LuYGa2O6 (I-42m): pressure required for a target minimum direct gap

Question: at which pressure does the minimum direct gap of LuYGa2O6 (I-42m) reach 3.69 eV, within 0.01 eV? Answered by calculations with PBE in VASP. Runs can be set up at 0, 2.5, 5, 7.5 and 10 GPa. Intermediate settings are not possible.

Run 1, at 0 GPa, gives 3.74 eV. The starting setting was the end of the available range, and its value was too high. The search can move in one direction only. Next: 2.5 GPa, giving 3.72 eV.

The step was in the right direction but fell short. At 7.5 GPa the result is 3.67 eV. From a linear estimate through the last two points, the target lies at about 5.5 GPa. The nearest setting available is 5 GPa, which gives 3.69 eV. The target was 3.69 eV, and this result is within tolerance. Done.